Which thickness of a film with (11-20) faces brings the surface energy of Ta2AsP (P-6m2) to 2.159 J/m², within 0.010 J/m²? PBE calculations in VASP 6.6.1 give the answer. Runs are possible only at 5, 6.7, 8.4 and 10.1 Å.

At 5 Å, the first run gives 1.953 J/m². The opening run took the outermost setting and fell short of the target. This leaves a single direction open. Moving to 8.4 Å gives 2.201 J/m². The results at 5 Å and 8.4 Å bracket the target. The next run, at 6.7 Å, gives 2.154 J/m². This meets the target of 2.159 J/m² within tolerance, and no further runs are needed.